### Finding a wanted elastic constant C33 among crystals that contain zinc

Among 12 crystals that contain zinc, I wanted to find one with an elastic constant C33 of 136.2 GPa, allowing 4.0 GPa. Rather than calculating all of them, I computed the elastic constant C33 with PBE in CP2K for one candidate after another.

From earlier calculations, the formation energy of each candidate is already known. I list these values in the following table.

```
candidate	formation energy (eV/atom)
BaCaZn2Ge2 (P-6m2)	-0.4852
ZnHgSiS4 (I-4)	-0.5882
CdZnS2 (P3m1)	-0.7400
ZrZn2Al (P4/mmm)	-0.4035
MnZnSO (P3m1)	-1.0771
ZnHgSiTe4 (I-4)	-0.1955
ZnSe (wurtzite)	-0.6995
CdZnS2 (R3m)	-0.7417
BaSrZn2Ge2 (P-6m2)	-0.4966
HfZnO3 (R3c)	-2.6747
RbScZnN2 (P-4m2)	-0.6090
ZnCdTe2 (R3m)	-0.4399
```

In earlier results for crystals that contain zinc, the formation energy and the elastic constant C33 have mostly moved in opposite directions, a higher formation energy going with a lower elastic constant C33. I follow this trend in picking the next candidate.

The search starts with BaCaZn2Ge2. Its elastic constant C33 is 66.0 GPa.

This is too low, so I turned to a crystal with a lower formation energy: MnZnSO, whose formation energy is −1.0771 eV/atom. It gives 136.2 GPa.

The search is over: this is the crystal that meets the target of 136.2 GPa.